The question is which of 14 crystals of space group P3m1 that contain nitrogen has a minimum direct gap within 0.100 eV of 4.752 eV. Calculations with G0W0@PBE in VASP are made for one candidate after another. The geometries used here come from an earlier relaxation with PBEsol.

The following table lists the mean atomic mass, which is known for every candidate.

```
candidate  mean atomic mass (u)
ScAl2N3                      23
AlGa2BN4                     29
YAl2GaN4                     34
GaIn2BN4                     46
Al5GaN6                      24
Ga2InBN4                     40
GaBPN                        31
Al2GaN3                      28
AlGaBN3                      25
GaBN2                        27
YScInN3                      48
Al3InN4                      31
ScAlN2                       25
InB2N3                       30
```

Earlier results for crystals of space group P3m1 that contain nitrogen show that those with a higher mean atomic mass mostly have a smaller minimum direct gap. This guides the choice of candidates.

1. The first candidate, Al2GaN3, gives 4.420 eV.
2. A result that is too low calls for a lower mean atomic mass. The candidate GaBN2 has 27 u. It yields 4.774 eV.

The result meets the target of 4.752 eV within the tolerance. This crystal is the one sought, and the search ends after two runs.